The aim is to find the pressure at which Sr2InCu3O7 (Pmmm) has a lattice parameter a of 3.6220 Å, to within 0.0030 Å. Calculations were carried out with PBEsol in SIESTA. Results can be obtained at 0, 2, 4 and 8 GPa, but not at intermediate or further settings.

The first run, at 4 GPa, gives 3.6082 Å. The result up to this point is too low. Given that pressure usually shortens the lattice parameters, the setting 2 GPa is taken next, and it gives 3.6224 Å.

As this lies within the tolerance around the target value, 3.6220 Å, the search stops here after two runs. By interpolation between the calculated points, the value 3.6220 Å corresponds to approximately 2.06 GPa.